## Finding the biaxial strain in the (10-10) plane that gives AlB2 (P6/mmm) a wanted density

The aim is to find the biaxial strain in the (10-10) plane at which AlB2 (P6/mmm) has a density of 3.14 g/cm³, to within 0.01 g/cm³. Runs are made with PET-OMAD-S in UPET 0.3.1. Possible runs are restricted to the settings 0, +0.75, +1.5 and +2.25 %.

We start at 0 % and obtain 3.18 g/cm³.
The value so far is too high. Since stretching a crystal usually lowers its density, the next setting should lie on the side that corrects this, so the next run uses +1.5 %. It gives 3.09 g/cm³.
From the last two results, a straight line meets the target at roughly +0.67 %. The run at +0.75 %, the closest available, gives 3.14 g/cm³.
That is close enough to the target 3.14 g/cm³, and the search ends after three runs.